## Selecting among films that contain tin by surface energy

Among 8 films that contain tin, one is sought whose surface energy is 0.31 J/m², within 0.02 J/m². Each candidate is calculated in turn, using PBEsol in VASP 6.6.1.

The table below lists the mean nearest-neighbour distance of each candidate. These values come from earlier calculations.

```
candidate          crystal structure    film  mean nearest-neighbour distance (Å)
MgSnPbSe3(11-20)                P3m1   6.2 Å                               2.6650
PbSnS2(100)                     C2/m  20.6 Å                               2.6911
Cu2AgSn2(100)                   C2/m  11.6 Å                               2.6758
Sn2PbTe2Se(11-20)               P3m1   6.6 Å                               2.8218
Sn3N4(0001)                   P6_3/m   6.9 Å                               2.0619
AuPdSn6Bi2(001)                   P2  17.6 Å                               2.8089
InPdSn2(11-20)                 P-3m1   4.5 Å                               2.6967
NaSn2(100)                      Fmmm   9.3 Å                               3.0885
```

Among films that contain tin, the mean nearest-neighbour distance and the surface energy mostly move in opposite directions. So a larger mean nearest-neighbour distance points to a lower surface energy. This guides the next choice.

The first calculation is for Sn2PbTe2Se(11-20). Its surface energy is 0.44 J/m². Since this is too high, NaSn2(100) is chosen next. Its mean nearest-neighbour distance, 3.0885 Å, is larger. It gives 0.32 J/m². That matches the target. No further crystal needs to be checked.